At which share of S replaced by Se does the static permittivity of ZnS (zinc blende) reach 9.67, within 0.05? This section answers the question with PBEsol calculations in VASP. The set of allowed settings is limited to 0, 25, 50 and 75 %.

At 75 %, the first run gives a value of 10.03. The first run was made at an extreme setting, and the result was above the target. This leaves settings on one side only. We therefore try 50 % next and obtain 9.67. That is close enough to 9.67, and no further runs are needed.